Which pressure brings the lattice parameter c of NaN3 (R-3m) to a set value?

At which pressure does the lattice parameter c of NaN3 (R-3m) reach 15.2713 Å, within 0.0030 Å? You answer this with r2SCAN calculations in VASP. Only the settings 0, 1.5, 3 and 6 GPa are available for runs.

Run one uses 3 GPa and returns 15.2304 Å. The current value is too low. From physics we know that pressure usually shortens the lattice parameters, so 1.5 GPa is the sensible next choice. It yields 15.2470 Å. The last two runs, joined by a straight line, suggest about -0.7 GPa. The closest available choice is 0 GPa, and it yields 15.2723 Å. This lies within the tolerance, so the search stops.